### Search for a target mean nearest-neighbour distance among crystals of three elements

We search 10 crystals of three elements for a mean nearest-neighbour distance of 2.5930 Å, allowing a tolerance of 0.0300 Å. Each candidate is treated individually with UPET at the PET-MAD-S 1.6+D3(BJ) level. The table below lists the previously known mean atomic mass of each candidate.

| candidate | structure | mean atomic mass (u) |
|---|---|---|
| Al4Sb3P | P-43m | 63.02 |
| BiSbS3 | R3m | 85.38 |
| ScBiTe3 | R3m | 127.35 |
| ZrSeS | P3m1 | 67.42 |
| V3Al3N8 | R-3m | 24.70 |
| Ga2HgS4 | Aem2 | 66.90 |
| Ag5I4F | I4/mmm | 106.59 |
| Y2Si2O7 | C2/m | 31.45 |
| MgPbSe2 | P3m1 | 97.36 |
| ZnHgS2 | P-4m2 | 82.52 |

As earlier results for crystals of three elements show, candidates whose mean atomic mass is higher usually have a mean nearest-neighbour distance that is larger as well. The search is steered by this trend.

The initial candidate, Al4Sb3P, returns a mean nearest-neighbour distance of 2.5130 Å.

This result is too low, so a crystal with a higher mean atomic mass is chosen next: ZrSeS, with a mean atomic mass of 67.42 u. It gives 2.6071 Å.

With this result, the desired crystal has been found after two runs in total.